At which biaxial strain in its plane does the film height of Bi2Se3 (single layer) reach 6.88 Å, within 0.01 Å? Calculations with PET-MAD-S 1.6 in UPET 0.3.1 answer this. Calculations can be run at 0, +1, +2 and +3 % only.

Starting at +2 % gives 6.80 Å. Too low. With one run the direction is unknown, so a second run is made at +1 %: 6.88 Å. That is close enough to the target, so the search stops here.